The aim was to find, among 16 crystals that contain zinc, a crystal with a formation energy of -1.301 eV/atom within 0.070 eV/atom. Calculations used MACE-MPA-0+D3(BJ) in MACE, one candidate after another.

The mean atomic mass of each candidate is known and given in the table.

```
candidate,structure,mean atomic mass (u)
Zn5Hg3O8,Pm,66.0
Ba2ZnB2O6,R-3m,41.6
ZnSnO2,Imma,54.0
ZnCdSe2,R3m,83.9
MgZn4S5,R3m,44.6
Mg5ZnHg2Te4S4,P1,76.7
Mg3ZnSe4,P3m1,56.8
Zn2Ga3InO8,Cm,41.6
ZnHgS2,R3m,82.5
Mg2ZnO3,P-3m1,27.0
Zn2AlGaIn2O8,C2/m,41.8
ZnCdO2,Cm,52.4
MgZn2Be2O5,Cm,25.3
MgZn2Se3,P3m1,65.3
MgZn2CdO4,Amm2,41.4
Zn3CdO4,P-43m,46.6
```

We guided the choice by a trend seen in earlier results for crystals that contain zinc. Those with a higher mean atomic mass mostly show a higher formation energy. For Mg5ZnHg2Te4S4, the first candidate, the formation energy is -0.771 eV/atom. To lower the result, we chose MgZn2Se3, whose mean atomic mass is lower (65.3 u). This gives -0.862 eV/atom. The value is too high. The next candidate, ZnCdO2, has a lower mean atomic mass of 52.4 u and gives -1.346 eV/atom. The result lies within the tolerance. This crystal is the one sought for a target of -1.301 eV/atom, found after three runs.